**Screening of crystals of four elements by minimum direct gap**

Among 10 crystals of four elements, the one with a minimum direct gap of 2.631 eV, within 0.070 eV, is sought. The minimum direct gap is calculated with PBEsol in VASP 6.6.1 for one candidate at a time.

The mean nearest-neighbour distance of each candidate, known from earlier calculations, is listed below.

```
candidate    structure  mean nearest-neighbour distance (Å)
Ba10Br4N5Cl       R-3m                                 2.94
LiTl2BiCl6      P4/mmm                                 2.72
Li2CdSnS4       Pmn2_1                                 2.41
Na2SrCdSb2      Pmc2_1                                 3.07
Mg2CrWO8          Amm2                                 1.76
Be3Cd3SeS5        P3m1                                 2.23
Ba10P5Br4Cl       R-3m                                 3.23
BeCd2PbSe4        Pmm2                                 2.47
Sr2NbGaO6        Fm-3m                                 2.13
WSn3Pb3O12          R3                                 2.07
```

For crystals of four elements, it is known from earlier results that a larger mean nearest-neighbour distance is mostly accompanied by a smaller minimum direct gap. This trend is used to select the next candidate. The search starts with Ba10Br4N5Cl, which gives 0.955 eV. This result is below the target, so a crystal with a smaller mean nearest-neighbour distance is taken next: WSn3Pb3O12, whose mean nearest-neighbour distance is 2.07 Å. It gives 2.271 eV. From the last two results, a linear estimate points to a mean nearest-neighbour distance of roughly 1.83 Å. Among those left, Mg2CrWO8 is closest with 1.76 Å. It returns 2.592 eV. The search ends here, since this crystal reaches the target of 2.631 eV within the tolerance after three runs.